This search goes through 12 films that contain indium, calculating one ionisation energy at a time with PBE+D3 in GPAW 26.7.0, until one comes within 0.020 eV of 6.584 eV. For the structure relaxation, PBE was used, which is not the method behind the values shown here.

The band gap of each candidate is known from earlier calculations and is listed below.

```
candidate	crystal structure	film	band gap (eV)
InCuSe2(110)	I-42d	6.2 Å	0.869
In2O3(0001)	R-3c	7.4 Å	1.521
InAs(110)	zinc blende	6.6 Å	0.571
Ga2InAsP2(100)	–	8 Å, As at the surface	1.266
GaInAs2(11-20)	P3m1	8.4 Å	1.130
Ga4In2AsP4N(100)	–	8 Å, N at the surface	0.971
In3SbAsP(11-20)	P3m1	6.6 Å	0.579
Ga2InSbAs2(11-20)	P3m1	8.6 Å	0.893
AlInSbP(11-20)	P3m1	6.4 Å	0.352
GaInAsP(11-20)	R3m	8.3 Å	1.217
Ga4In2SbAsP4(100)	–	8 Å, Sb at the surface	1.164
GaInAsN(11-20)	P3m1	7.4 Å	0.317
```

For films that contain indium, a larger band gap has mostly gone together with a higher ionisation energy in earlier results, and this helps us decide which candidate to try.

1. For In3SbAsP(11-20), the first candidate, the calculated ionisation energy is 4.820 eV.
2. Since the result is below the target, we look for a larger band gap. In2O3(0001), at 1.521 eV, gives 6.589 eV.

This crystal is the one we were looking for, so the search ends after two runs.